In this section I look among 9 crystals that contain cobalt for one whose degree of spin polarisation near the Fermi level is 48 %, to within 2 %. Each candidate was calculated in turn with rSCAN, using VASP. Before these calculations, I relaxed the structures with a different method, r2SCAN.

The following table shows the mean atomic mass for each candidate, known in advance.

```
candidate           structure  mean atomic mass (u)
FeCoNiPt                 P4mm                  92.1
LaCoO3       cubic perovskite                  49.2
CoNi                NiAs type                  58.8
CoNi2Ir3Si3              P3m1                  93.0
CoRu                NiAs type                  80.0
Fe5Co2Ni2Pt              P4mm                  71.0
CoCu                NiAs type                  61.2
CdCoO2                 P4/mmm                  50.8
Co2Ni               CdI2 type                  58.9
```

My choice is guided by earlier results for crystals that contain cobalt, in which those with a higher mean atomic mass mostly show a lower degree of spin polarisation near the Fermi level. A first calculation, for Co2Ni, gives 70 %. Since the value exceeds the target, the next candidate should have a higher mean atomic mass. I chose CoRu (80.0 u) and obtained 3 %. On a linear estimate, the target corresponds to a mean atomic mass of about 65.8 u. Among the candidates not yet tried, CoCu is closest with 61.2 u. Its result is 48 %. This is the crystal I was looking for, so the search ends here, after three runs.